Calculations with PBE in SIESTA 5.4.2 are used to find the biaxial strain in the (001) plane at which the Fermi velocity of YNbZnPt (Pm) equals 2.486 ×10⁵ m/s to within 0.010 ×10⁵ m/s. Only the settings -1, -0.5, 0, +0.5 and +1 % were available for the runs.

With -1 % as the first setting, the result is 2.331 ×10⁵ m/s. Because the opening run already used the outermost setting and came out too low, the search could move in one direction only. The next run used -0.5 %, with the result 2.404 ×10⁵ m/s. The last two runs, joined by a straight line, place the target at about +0.06 %. At 0 %, the nearest setting to that, the result is 2.482 ×10⁵ m/s. The tolerance is satisfied at this point, which concludes the search.